## Searching among crystals of space group Immm for a wanted maximum zone-centre phonon frequency without LO shift

In this part I wanted to find out which of 11 crystals of space group Immm has a maximum zone-centre phonon frequency without LO shift of 855.37 cm⁻¹, within 30.00 cm⁻¹. I calculated the maximum zone-centre phonon frequency without LO shift for one candidate at a time with MACE-MPA-0 in MACE. Earlier calculations give the bulk modulus for every candidate. I list them below.

| candidate | bulk modulus (GPa) |
|---|---|
| Mg3Zn2Se5 | 65.38 |
| CrReO4 | 207.96 |
| HfTiTa2O8 | 202.30 |
| Si2GeSnO8 | 232.97 |
| HfTi2CN2 | 271.60 |
| Ni2Au | 158.22 |
| NiPd2Si6 | 142.04 |
| Zr2VN3 | 223.19 |
| Hf2SeN2 | 104.49 |
| HfSi2GeO8 | 236.94 |
| Cu2Ru | 193.48 |

For crystals of space group Immm, earlier results suggest that the maximum zone-centre phonon frequency without LO shift is mostly higher when the bulk modulus is higher. I used this rule to pick candidates. For CrReO4, the first candidate, I got a maximum zone-centre phonon frequency without LO shift of 817.17 cm⁻¹. The value was too low. I therefore picked Zr2VN3, with a higher bulk modulus of 223.19 GPa, and got 525.90 cm⁻¹. With Zr2VN3, the search moved away from the target instead of closer, so the bulk modulus is not all that counts. I still went on with the search. Because the result was too low, I looked for a higher bulk modulus and chose HfSi2GeO8 at 236.94 GPa. I got 901.20 cm⁻¹. The straight line through the two most recent results meets the target at a bulk modulus of about 235.26 GPa. The nearest candidate still left was Si2GeSnO8 (232.97 GPa), which gave 873.58 cm⁻¹. That meets the target of 855.37 cm⁻¹ within the tolerance, so this is the crystal I wanted, found after four runs.